Which of the point defects in crystals that contain lanthanum has the wanted defect formation energy?

Here the question is which of 9 point defects in crystals that contain lanthanum has a defect formation energy of 4.09 eV, within 0.30 eV. To answer it, I calculate the defect formation energy with PBEsol in GPAW, one crystal at a time. From earlier calculations I already know the outward shift of the neighbours of each candidate:

```
candidate	crystal structure	defect	mean outward shift of neighbours (Å)
La2O3	P-3m1	O vacancy (4-fold site), cell of 29 atoms	0.070
La3Al11	Immm	Al vacancy (10-fold site), cell of 27 atoms	-0.060
LaPtSb	half-Heusler	La vacancy, cell of 23 atoms	-0.074
LaPbB12	P4/mmm	B vacancy (site 1 of 3), cell of 27 atoms	0.030
LaYSi	I4/mmm	Y vacancy, cell of 29 atoms	-0.151
LaAlSi	I4_1md	Si-on-Al antisite, cell of 30 atoms	-0.032
LaTlSe2	R-3m	La vacancy, cell of 27 atoms	0.285
LaLu2Ga4In5	Pmm2	In vacancy (site 2 of 5), cell of 23 atoms	-0.096
La2Sn2O7	Fd-3m	O vacancy (next to 4 La), cell of 43 atoms	0.003
```

For point defects in crystals that contain lanthanum, earlier results suggest that the defect formation energy is mostly higher where the outward shift of the neighbours is larger. I let this guide the search. I begin the search with the La vacancy in LaTlSe2 and obtain a defect formation energy of 7.29 eV. The result lies above the target. Next I take the O vacancy in La2O3, with a smaller outward shift of the neighbours of 0.070 Å, and obtain 6.57 eV. Since the value is too high, I choose a crystal with a smaller outward shift of the neighbours, namely the Si-on-Al antisite in LaAlSi at -0.032 Å. Its result is 0.11 eV. A linear estimate based on the last two results points to an outward shift of the neighbours of about 0.031 Å. With 0.030 Å, the B vacancy in LaPbB12 is the closest candidate left. It gives 3.40 eV. My four runs did not turn up the crystal I was after. Judging by the results and by the rule that steered the search, its outward shift of the neighbours ought to lie between 0.030 Å and 0.070 Å. I have no untried candidate there, so I stop. The best I found was the B vacancy in LaPbB12, at 3.40 eV.